Calculations with MACE-MPA-0 in MACE are used to find the biaxial strain in the (0001) plane that brings the density of Y3TiO6 (P-62m) to 3.825 g/cm³, within 0.007 g/cm³. Calculations are available only at the following settings: -1, 0, +1 and +2 %.

The search begins at 0 %, with a result of 3.870 g/cm³.

Because stretching a crystal usually lowers its density and the value so far is too high, +1 % is the setting to try next. It gives 3.824 g/cm³. With this value inside the tolerance, the search is complete after two runs.